### Searching crystals of space group C2/m for a target band gap

The search is for a crystal among 11 crystals of space group C2/m whose band gap is 2.301 eV, within 0.100 eV. Candidates are calculated one at a time with PBEsol in GPAW. All structures used here had first been relaxed with LDA.

The mean atomic mass of each candidate is already known and is listed below.

| candidate | mean atomic mass (u) |
|---|---|
| Ba4ZrSnO8 | 63.4 |
| Ba4HfSnO8 | 69.6 |
| MnCoNi2 | 57.8 |
| Ta2O5 | 63.1 |
| ZrSiGe2Te8 | 107.1 |
| MgSiO3 | 20.1 |
| Ba4TiSnO8 | 60.3 |
| ZrSiGe2O8 | 32.7 |
| CoNi2Ru | 69.3 |
| ZrSiGe2Se8 | 74.7 |
| TaMo7 | 106.6 |

Since earlier results for crystals of space group C2/m mostly pair a higher mean atomic mass with a smaller band gap, the candidates are chosen accordingly.

First, MgSiO3 is calculated. Its band gap comes out as 4.730 eV.

To bring the value down, a crystal with a higher mean atomic mass is needed. MnCoNi2, with 57.8 u, gives 0.000 eV.

A linear estimate from the last two results places the target near a mean atomic mass of 39.5 u. The closest remaining candidate is ZrSiGe2O8, at 32.7 u, which yields 2.271 eV.

This crystal is therefore the one sought, and the search ends.